To find a crystal with a maximum zone-centre phonon frequency without LO shift of 164 cm⁻¹, within 10 cm⁻¹, among 14 crystals of the CsCl type, we calculate the maximum zone-centre phonon frequency without LO shift of the candidates one by one, with optB88-vdW in SIESTA.

Before choosing, we list the volume per atom of each candidate, which earlier calculations have already provided.

<table>
<tr><th>candidate</th><th>volume per atom (Å³)</th></tr>
<tr><td>AlPt</td><td>15.06</td></tr>
<tr><td>VMo</td><td>14.52</td></tr>
<tr><td>ZrZn</td><td>18.31</td></tr>
<tr><td>CdCu</td><td>16.20</td></tr>
<tr><td>InBr</td><td>31.81</td></tr>
<tr><td>TiCo</td><td>13.07</td></tr>
<tr><td>ZnFe</td><td>12.28</td></tr>
<tr><td>GaCo</td><td>12.09</td></tr>
<tr><td>AlCo</td><td>11.73</td></tr>
<tr><td>OsSi</td><td>13.25</td></tr>
<tr><td>AlCu</td><td>13.57</td></tr>
<tr><td>AlNi</td><td>12.25</td></tr>
<tr><td>NbMo</td><td>16.86</td></tr>
<tr><td>NiMo</td><td>13.41</td></tr>
</table>

For crystals of the CsCl type, earlier results suggest that where the volume per atom is larger, the maximum zone-centre phonon frequency without LO shift is mostly lower. That points us toward the next candidate. The search begins with AlPt, whose maximum zone-centre phonon frequency without LO shift turns out to be 200 cm⁻¹. Since the value is too high, we pick a candidate with a larger volume per atom. That is NbMo, at 16.86 Å³, which yields 247 cm⁻¹. NbMo did not behave as the rule of thumb predicts, since its result moved away from the target. So the volume per atom is not everything, and we continue. We are above the target, so we move to a larger volume per atom and take ZrZn (18.31 Å³). The result is 164 cm⁻¹. This is the crystal we were looking for, and the search ends here.